The search looked for a minimum direct gap of 0.97 eV, within 0.10 eV, among 10 crystals of three elements. Each candidate was calculated in turn in CP2K 2026.2 at the rev-vdW-DF2 level. Values of volume per atom from earlier calculations were available for all candidates and are given below.

```
candidate  structure  volume per atom (Å³)
Al2CdS4          I-4                  22.5
SiSeS           P3m1                  20.0
SrIF          P4/nmm                  26.9
ZrSiO4          Cmmm                  10.5
ZrHf2Se6       P-3m1                  25.4
Sn2Se3S           Pm                  26.0
ZrHfO4        I4_1/a                  11.1
Pb2SeS        P4/nmm                  29.1
SiSnP2           R3m                  26.2
Sc2Te2Se        R-3m                  27.6
```

Among crystals of three elements, a larger volume per atom had mostly gone with a smaller minimum direct gap in earlier results. The choice was guided by this.

1. The first candidate was Al2CdS4, whose minimum direct gap came out as 2.81 eV.
2. Too high. The search moved to a larger volume per atom and chose Pb2SeS, at 29.1 Å³, which gave 0.38 eV.
3. A linear estimate from the last two results placed the target near a volume per atom of 27.5 Å³. The closest candidate left was Sc2Te2Se, with 27.6 Å³, which gave 0.97 eV.

With this result the crystal sought was found, and no further candidates were calculated.